### Finding the share of Zn replaced by Mg that gives Zn5CdSe6 (P3m1) a set band gap

Task: find the share of Zn replaced by Mg at which the band gap of Zn5CdSe6 (P3m1) reaches 2.301 eV within 0.040 eV, using HSE03 calculations in VASP 6.6.1. The geometries come from an earlier relaxation with LDA. The calculations can be run at 0, 20, 60, 80 and 100 % and at no other setting.

Start at 0 %, which gives 1.989 eV.

With the extreme setting the value is too low, which leaves settings on one side only. 20 % comes next and gives 2.177 eV.

Going on in the same direction, the run at 60 % gives 2.296 eV.

This meets the target: 60 % gives 2.296 eV, after three runs.